### A crystal with a given mean nearest-neighbour distance among crystals that contain sulfur

Goal: a mean nearest-neighbour distance of 2.873 Å, within 0.030 Å, among 14 crystals that contain sulfur. Candidates are calculated singly with r2SCAN+SOC in the unnamed code. The following table gives the known mean atomic mass for every candidate.

| candidate | structure | mean atomic mass (u) |
|---|---|---|
| Y3Sb2S | P-3m1 | 90.4 |
| Cu2ZnSnS4 | I-4 | 54.9 |
| ZnPbSeS | R3m | 95.9 |
| Sc3Sb2S | P-3m1 | 68.4 |
| PbS | zinc blende | 119.6 |
| Cu2ZnSnS4 | P-42c | 54.9 |
| In2CuAgS4 | I-4 | 66.2 |
| LuTaS2 | P-6m2 | 105.0 |
| ZnCdSeS | R3m | 72.2 |
| GaCuS2 | I-42d | 49.3 |
| TiSF2 | P4/mmm | 29.5 |
| ZnHgS2 | P6_3mc | 82.5 |
| InBiS2 | P-6m2 | 97.0 |
| FeS2 | Pnnm | 40.0 |

Earlier results hold a useful trend for crystals that contain sulfur. Their mean nearest-neighbour distances mostly rise with their mean atomic masses, so a higher mean atomic mass points to a larger mean nearest-neighbour distance, and this guides the choice.

1. For the first candidate, TiSF2, the result is 2.037 Å.
2. The result is too low. With a higher mean atomic mass of 105.0 u, LuTaS2 is next and gives 2.533 Å.
3. Below the target: the next choice is PbS, with a higher mean atomic mass of 119.6 u, giving 2.856 Å.

This crystal is the one sought, and the search ends.